**On the pressure required for a chosen minimum direct gap in CuH4C5SN3 (P2_1)**

For CuH4C5SN3 (P2_1), the minimum direct gap is to be brought to 1.378 eV, within 0.007 eV, by varying the pressure. Calculations with r2SCAN+rVV10 in VASP supply the values. Calculations are available only at 0, 2, 4 and 6 GPa.

At 0 GPa, the starting point, the result is 1.471 eV. A value too high at the extreme setting leaves settings on one side only. Of these, 4 GPa comes next. Its result is 1.376 eV. The target was 1.378 eV. This result is within the tolerance, so no further run is needed. An interpolation between the runs places the exact value of 1.378 eV near 3.92 GPa.